### Searching films with (11-20) faces for a given surface energy

We search 15 films with (11-20) faces for a surface energy of 0.29 J/m², allowing 0.07 J/m². The candidates are calculated one after another with PET-OMat-S, using UPET.

From earlier calculations we know the mean nearest-neighbour distance of each candidate. These values are collected below.

| candidate | crystal structure | film | mean nearest-neighbour distance (Å) |
|---|---|---|---|
| Cd5SeS4(11-20) | R3m | 6.3 Å | 2.524 |
| Mg4Se3S(11-20) | P-6m2 | 6.7 Å | 2.526 |
| ZrV2CN2(11-20) | P3m1 | 9.1 Å | 1.994 |
| BaZrS3(11-20) | P3m1 | 6.7 Å | 2.549 |
| Al4InP5(11-20) | R3m | 5.9 Å | 2.370 |
| NiPdTeSe(11-20) | P3m1 | 7.9 Å | 2.484 |
| MgGeN2(11-20) | R-3m | 5.9 Å | 1.942 |
| Zn5Se2S3(11-20) | R3m | 3.9 Å | 2.297 |
| VCoNiSi3(11-20) | R3m | 5.7 Å | 2.300 |
| AlWCN(11-20) | P3m1 | 9.4 Å | 1.924 |
| TiNbInC(11-20) | P-6m2 | 7.9 Å | 2.315 |
| InN(11-20) | wurtzite | 5.3 Å | 2.111 |
| ZnSnN2(11-20) | R3m | 6.8 Å | 1.999 |
| AlAs(11-20) | wurtzite | 8.1 Å | 2.445 |
| MgGaInO4(11-20) | R3m | 5.0 Å | 1.964 |

The choice is guided by earlier results for films with (11-20) faces, in which a larger mean nearest-neighbour distance mostly comes with a lower surface energy. The first candidate is TiNbInC(11-20), with a surface energy of 2.11 J/m². The result is above the target. We therefore turn to a crystal with a larger mean nearest-neighbour distance, namely BaZrS3(11-20) (2.549 Å), and obtain 0.00 J/m². The linear estimate from the last two results is a mean nearest-neighbour distance of about 2.517 Å. Of the crystals left, Cd5SeS4(11-20), at 2.524 Å, is nearest, and it gives 0.35 J/m². The search is therefore complete after three runs, and this crystal is the answer.